## Matching a wanted electron affinity across films with (11-20) faces that contain chlorine

Among 12 films with (11-20) faces that contain chlorine, the aim is to find a crystal with an electron affinity of 1.9 eV, within 0.1 eV. Each candidate is calculated in turn, using PBE in GPAW 26.7.0. Before these calculations, the crystal structures had been relaxed with a different method, PBEsol.

The table below lists the band gap of each candidate, as known from earlier calculations.

\begin{tabular}{lrrr}
\hline
candidate & crystal structure & film & band gap (eV) \\
\hline
RbKCl2(11-20) & R-3m & 9.0 Å & 4.132 \\
Cs2TiBr3Cl3(11-20) & R3m & 14.8 Å & 1.728 \\
Na3YCl6(11-20) & R-3 & 14.1 Å & 4.448 \\
Li2BrCl(11-20) & P3m1 & 4.0 Å & 5.536 \\
Mg2AsCl(11-20) & R3m & 10.9 Å & 0.795 \\
NaLiCl2(11-20) & R-3m & 11.3 Å & 4.763 \\
Ag2BrCl(11-20) & R-3m & 7.9 Å & 1.045 \\
Cd2AsCl(11-20) & P3m1 & 8.8 Å & 0.727 \\
RbBa2PCl2(11-20) & P-6m2 & 4.5 Å & 1.097 \\
LiAg2BrCl2(11-20) & P3m1 & 5.8 Å & 2.131 \\
LiAgCl2(11-20) & R-3m & 5.6 Å & 2.254 \\
Ca2SbCl(11-20) & P3m1 & 6.9 Å & 1.008 \\
\hline
\end{tabular}

In earlier results for films with (11-20) faces that contain chlorine, crystals whose band gap is larger mostly have an electron affinity that is smaller, which serves as a guide for the selection.

1. The first calculation, for Cs2TiBr3Cl3(11-20), yields 4.7 eV.
2. Since the result lies above the target, a crystal with a larger band gap is taken next: Li2BrCl(11-20), at 5.536 eV, which gives 1.9 eV.

This crystal is therefore the one the search was looking for, and the search ends after two runs.